Locating the biaxial strain in the (001) plane at which Al3GaSb4 (P-43m) attains a target density

Calculations with PBEsol, performed in VASP, are used to determine the biaxial strain in the (001) plane at which the density of Al3GaSb4 (P-43m) equals 4.566 g/cm³ to within 0.009 g/cm³. Within this study, a crystal can be evaluated at -2, -1, 0, +1 and +2 % only.

The search begins at 0 %, where the result is 4.540 g/cm³.

The result up to this point is too low. Given that stretching a crystal usually lowers its density, the setting -1 % is examined next. It gives 4.587 g/cm³.

Although 4.566 g/cm³ lies between the results for -1 % and 0 %, which are adjacent among the available settings, neither result falls within the tolerance. Of the two, -1 % comes closest, with 4.587 g/cm³. Interpolating linearly gives an estimate of about -0.6 %.